Which of 9 crystals with the rock-salt structure has a lattice parameter a of 6.2664 Å, within 0.0700 Å? Lattice parameter a is calculated one candidate at a time with optB86b-vdW in VASP 6.6.1.

Mean atomic mass is known for all candidates and listed here:

\begin{tabular}{lr}
\hline
candidate & mean atomic mass (u) \\
\hline
InN & 64.4 \\
ScN & 29.5 \\
ZnTe & 96.5 \\
NbC & 52.5 \\
SnBi & 163.8 \\
HfN & 96.2 \\
VC & 31.5 \\
TaC & 96.5 \\
YBi & 148.9 \\
\hline
\end{tabular}

Earlier results for crystals with the rock-salt structure show that those with a higher mean atomic mass mostly have a larger lattice parameter a. This guides the choice.

Start with ZnTe. Its lattice parameter a is 5.7275 Å. The result is too low, so YBi follows, its mean atomic mass higher at 148.9 u. Result 6.2801 Å. It is within tolerance, so this is the crystal sought.